For MgAg (CsCl type), at which pressure does the lattice parameter a come to 3.135 Å within 0.008 Å? This is settled by PBE+D4 calculations in VASP 6.6.1. We can run at 0, 5, 10 and 15 GPa and at no other settings.

At 0 GPa the calculation returns 3.296 Å. Current result too high. Physically, pressure usually shortens the lattice parameters. That points towards 10 GPa, which returns 3.177 Å. On a straight line through the last two results, the target would lie at about 13.5 GPa. The nearest setting to hand is 15 GPa. It gives 3.135 Å. Inside the tolerance, so no further runs are needed. Three runs in all.